Goal: a band gap of 1.619 eV for WSe2 (single layer), within 0.020 eV, by adjusting the biaxial strain in its plane. All runs use PBE in VASP. The workflow only runs at a fixed set of settings, so I can choose among -1, 0, +1 and +2 % and no other values.

I start at +1 %, which gives 1.428 eV. The value is below the target. With a single run I cannot tell which direction raises it, so I try 0 % next and get 1.547 eV.

From the last two runs, a linear estimate gives roughly -0.6 %. I use -1 %, as close as the settings allow, and get 1.620 eV. That is within the tolerance, so the search stops here.